Which biaxial strain in the (001) plane puts the maximum atomic spin moment of FeCuSe2 (P-42m) at 2.93 μB, allowing 0.01 μB either way? Runs with PBEsol in VASP provide the answer. The calculations could be run only at -3, -1.5, 0, +1.5 and +3 %.

The first run, at 0 %, gives 2.84 μB. So far the value is too low. To learn which way to move, we also run at -1.5 %. That gives 2.79 μB. A straight line through the last two runs reaches the target at about +2.7 %. The nearest available setting is +3 %, which gives 2.93 μB. At +3 %, the result is 2.93 μB. That meets the target of 2.93 μB. The search took three runs.